I want to know at what biaxial strain in its plane the ionisation energy of CdSnSeS (single layer) comes to 4.46 eV, within 0.03 eV, and I determine this from PBEsol calculations run in GPAW 26.7.0. I can run the calculation at -1.6, -0.8, 0, +0.8 and +1.6 % and at no other setting.

At 0 % the result is 4.34 eV. This is below the target, but one run alone does not show the trend. The second run, at +1.6 %, gives 4.57 eV. From the last two runs, a linear estimate points to about +0.83 %, so I chose +0.8 % as the nearest available setting. It gives 4.46 eV. That meets the target within tolerance. I ended the search after three runs.